Let us find the biaxial strain in the (001) plane at which Li2MnO2F (Cc) reaches a strain normal to the plane of 0.50 %, to within 0.10 %. We try settings one at a time, calculating each with VASP 6.6.1 at the PBEsol level. Keep in mind that results can be obtained for -2, -1, +1 and +2 % only, so those are the settings we can check.

Run one is at +1 % and yields -0.47 %.

With the result too low, we use a piece of physics: a crystal that is stretched in a plane usually gets thinner across it. That puts the next setting at -1 %, and the calculation gives 0.48 %. The result falls within the tolerance, so the search is finished after two runs.